# A scan over the biaxial strain in the (0001) plane to reach a wanted maximum atomic spin moment for Mn3SnN (R-3m)

Using CP2K with PBE, we search for the biaxial strain in the (0001) plane at which Mn3SnN (R-3m) has a maximum atomic spin moment of 3.14 μB, to within 0.01 μB. Runs can be done at 0, +0.5, +1 and +1.5 %, but not at any setting in between or beyond.

The first run, at 0 %, gives 3.07 μB. The first run used the setting at one end of the range, and its value came out too low. That leaves only settings on one side, so the next run uses +1 %. It gives 3.14 μB. This run at +1 %, with 3.14 μB, is close enough to 3.14 μB, and the search ends here after two runs.